This brief looks for the pressure at which Al2GaInSb4 (Pmm2) has a volume per atom of 30.62 Å³, to within 0.10 Å³. The calculations use PBE and are run with CP2K 2026.2. For reference, the available settings are 0, 1, 2, 3 and 4 GPa, and no others.

A first run is made at 0 GPa. The result is 31.88 Å³. So far the result is too high, and pressure lowers the volume per atom. The search therefore continues with 1 GPa, and the value becomes 31.20 Å³. A linear estimate based on the two most recent runs points to about 1.9 GPa. Running at the nearest setting, 2 GPa, gives 30.60 Å³. The value is now close enough to 30.62 Å³, and the search ends after three runs.

Each run mentioned above is listed here, from first to last.

| pressure (GPa) | volume per atom (Å³) |
|---|---|
| 0 | 31.88 |
| 1 | 31.20 |
| 2 | 30.60 |